### A wanted mean nearest-neighbour distance for Sr2SnO4 (I4/mmm), reached by changing the biaxial strain in the (110) plane

Search over biaxial strain in the (110) plane for Sr2SnO4 (I4/mmm). Target mean nearest-neighbour distance: 2.175 Å within 0.002 Å. Each run is a rigid-ion Morse calculation in LAMMPS 22 Jul 2025. The choice is limited to -1.6, -0.8, 0, +0.8 and +1.6 %. Runs at other settings are not possible.

The search starts at 0 %, which gives 2.164 Å. The result is too low. From physics, stretching a crystal usually moves its atoms apart. That points to +1.6 % as the next setting. +1.6 % gives 2.185 Å. A straight line through the last two runs reaches the target at about +0.84 %. The nearest available setting is +0.8 %. It gives 2.174 Å. This is close enough. The search is complete after three runs.